Among 11 crystals of space group R3m, we look for one whose elastic constant C13 comes to 29 GPa, allowing 2 GPa either way. We calculate the elastic constant C13 with PBEsol in VASP 6.6.1, one crystal at a time.

The following table gives one value per candidate: its volume per atom, as found in earlier calculations.

| candidate | volume per atom (Å³) |
|---|---|
| ZrSiGe4N8 | 10.33 |
| MgHg3Se2S2 | 26.48 |
| ZnSnN2 | 13.53 |
| AlInAs2 | 25.45 |
| Al2In3As3P2 | 24.92 |
| ZnAlAsSe | 22.65 |
| In4Sb2AsP | 30.64 |
| MgZn3Se2S2 | 21.65 |
| MgCd3Se2S2 | 25.92 |
| CuSeCN | 19.22 |
| Sc2Ni2SnTe | 18.48 |

Earlier calculations on crystals of space group R3m show a trend that guides our choice: crystals of this kind with a larger volume per atom mostly have a lower elastic constant C13.

To begin, we calculate MgZn3Se2S2 and obtain an elastic constant C13 of 41 GPa.

The result is above the target. Moving to a larger volume per atom leads to Al2In3As3P2, whose volume per atom is 24.92 Å³. The calculation gives 37 GPa.

Since the value exceeds the target, the next candidate should have a larger volume per atom. The calculation for MgHg3Se2S2, whose volume per atom is 26.48 Å³, gives 39 GPa.

With MgHg3Se2S2, the value went the wrong way, even though the rule of thumb suggested otherwise. This shows that the volume per atom alone does not decide the result. The search goes on. To bring the value down, a crystal with a larger volume per atom is needed. In4Sb2AsP, with a volume per atom of 30.64 Å³, gives 29 GPa.

That is within the tolerance, which means we have found the crystal we wanted.